We want the density of NbSiC2 (P3m1) at 4.964 g/cm³, within 0.010 g/cm³, and need the biaxial strain in the (0001) plane that gets us there. Method: PBE, program: VASP. The available settings are limited to -1.6, -0.8, 0, +0.8 and +1.6 %, and the answer must be sought among these.

Run 1 at 0 % gives 4.861 g/cm³. −1.6 % is the next setting to try, since the current value is too low and stretching a crystal usually lowers its density. It comes out at 4.969 g/cm³. That matches 4.964 g/cm³ within the tolerance. Search finished.